For HgTe (zinc blende), the question is at which pressure the mean nearest-neighbour distance reaches 2.72 Å, within 0.01 Å. Calculations with Stillinger-Weber in LAMMPS answer it one run at a time. Only the following settings can be computed: 0, 1, 2 and 4 GPa.

The search opens at 0 GPa, with a result of 2.80 Å. The value so far is too high. Since pressure usually brings the atoms closer together, the next setting to try is 2 GPa, on the side this points to. It gives 2.76 Å. If the result changed in a straight line, the target would lie at about 4.0 GPa. The run at 4 GPa, the nearest available setting, gives 2.72 Å. This is close enough to the target of 2.72 Å, so the search stops after three runs.